The study seeks the biaxial strain in the (0001) plane at which Cd2TeSe (P3m1) has a band gap of 0.305 eV, within 0.005 eV. We run PW91 in FLEUR MaX-R8.1 to find it. We take the crystal structures as relaxed with PBEsol and do not relax them again. Runs are available at -1.5, 0, +1.5 and +3 % and at no other setting.

A first calculation at 0 % gives 0.250 eV. Too low so far. Lacking a direction from a single run, we calculate at -1.5 % and obtain 0.203 eV. The last two runs define a straight line that hits the target at about +1.8 %. We calculate at the nearest available setting, +1.5 %, which gives 0.280 eV. From the last two runs, a linear estimate puts the target at about +2.5 %. The run at +3 %, the nearest available setting, returns 0.304 eV. The result lies within the tolerance, which ends the search after four runs.